# Dependence of the volume per atom of ZrTi6PtSi8 (Pm) on pressure

The aim was to find the pressure that brings the volume per atom of ZrTi6PtSi8 (Pm) to 15.2 Å³, within 0.1 Å³. The calculations used r2SCAN in VASP. Calculations are available only at 0, 2.5, 5 and 7.5 GPa.

We started at 7.5 GPa and obtained 14.5 Å³.

So far the result is too low. It is known that pressure lowers the volume per atom. The search therefore moves to 2.5 GPa. There the value is 14.9 Å³.

Drawing a straight line through the last two results gives about -1.2 GPa for the target. The closest setting available, 0 GPa, gave 15.2 Å³.

This lies within the tolerance of the target value. No further runs are needed.